The aim is to find, among 14 crystals that contain hafnium, a crystal whose mean nearest-neighbour distance is 2.600 Å within 0.030 Å. Each candidate is calculated in turn with PBE in Quantum ESPRESSO.

The table gives the known mean atomic mass for every candidate.

| candidate | structure | mean atomic mass (u) |
|---|---|---|
| HfNbAlC | P6_3mc | 78 |
| Hf2CN | P2/m | 96 |
| HfVO4 | P-4m2 | 49 |
| ZrHfCN | P-6m2 | 74 |
| HfTiTa2O8 | Cmm2 | 60 |
| BaLiLaHf3O9 | P3m1 | 64 |
| HfTiV2Se8 | Cmm2 | 80 |
| HfMoSi | Pnma | 101 |
| HfTiO4 | P-42_1m | 48 |
| HfNb2CN2 | P-3m1 | 67 |
| ZrHf3N2 | Amm2 | 109 |
| HfTiV2Zn12 | I4/mmm | 70 |
| Hf2S | P6_3/mmc | 130 |
| HfSiO4 | Cmmm | 45 |

Earlier results are available for crystals that contain hafnium. They show that the mean nearest-neighbour distance mostly rises with the mean atomic mass, so a higher mean atomic mass points to a larger mean nearest-neighbour distance. This guides the selection.

1. The search starts with HfTiV2Se8, which gives 2.484 Å.
2. Too low a result calls for a higher mean atomic mass. The candidate HfMoSi, at 101 u, gives 2.590 Å.

This crystal is the one that was sought. Its value matches the target of 2.600 Å within the tolerance.